The question addressed here is at which strain along [1-100] under uniaxial stress the volume per atom of SiC (R3m) reaches 10.452 Å³, within 0.020 Å³, and calculations with the unnamed code at the PBEsol level are used to answer it. Only the settings -3, -1.5, 0, +1.5 and +3 % are accessible to the calculations, which restricts the comparison to these points.

The first run, at -3 %, gives 10.123 Å³. The result so far was too low, and since stretching a crystal usually gives it more volume, the next run used 0 %, which gave 10.335 Å³. A straight line through the last two runs reaches the target at about +1.7 %, and the nearest available setting, +1.5 %, gives 10.443 Å³. This value is within the tolerance of the target, so no further runs were needed, and the search was complete after three runs.